Selecting a crystal from crystals of space group Cmmm by its density

The aim of this numerical experiment is to find, among 13 crystals of space group Cmmm, one whose density is 5.288 g/cm³ within 0.400 g/cm³. The density is calculated with r2SCAN in the unnamed plane-wave code, one candidate at a time. The table below gives the known mean atomic mass of all candidates.

```
candidate,mean atomic mass (u)
In3Pb,138
Nb2O5,38
TiTa2NbO8,53
ZrNb3C4,52
Hf2SiGeO8,49
TaWMo4,125
Al3Au5,133
CdCo6Hg2Si3,79
ZrTi3C4,35
TaNbO5,51
TaRe,184
Ta2Ag,157
ZrSiGe2O8,33
```

The choice of candidate follows a trend seen in earlier results for crystals of space group Cmmm: where the mean atomic mass is higher, the density is mostly higher as well.

As the first candidate we take TaRe. Its density comes out at 18.885 g/cm³. Because the last result is too high, we move to ZrSiGe2O8, whose mean atomic mass of 33 u is lower. The calculation yields 5.556 g/cm³. Since the value falls inside the tolerance, the search ends here with this crystal as the one sought.